Which of 11 crystals of three elements has a formation energy of -0.5779 eV/atom, within 0.0700 eV/atom? We calculate the formation energy for one candidate at a time with PW91 in SIESTA. For reference, the following table lists the volume per atom of each candidate, taken from earlier calculations.

| candidate | volume per atom (Å³) |
|---|---|
| Si2GeSn2 (R3m) | 27.6 |
| BaAu2O4 (I4_1/a) | 15.7 |
| HfTiSi4 (F222) | 15.4 |
| In2SN (R-3m) | 17.8 |
| MgZn2N2 (P-3m1) | 11.2 |
| HfNbV4 (R-3m) | 15.8 |
| TiAl4W (Amm2) | 15.8 |
| Sr2Cd5Pt5 (P-6m2) | 21.4 |
| WMoO6 (Fm-3m) | 14.1 |
| SrSi2Ge2 (P-3m1) | 23.7 |
| Zr4CN3 (P4/mmm) | 12.4 |

Among crystals of three elements, earlier results indicate that the volume per atom and the formation energy tend to rise together. This is used to guide the choice.

Starting with SrSi2Ge2, the calculation gives -0.1812 eV/atom.

Too high, so a smaller volume per atom is called for. The next choice is Sr2Cd5Pt5, at 21.4 Å³, and it yields -0.5306 eV/atom.

It therefore matches the target of -0.5779 eV/atom, and the search is complete.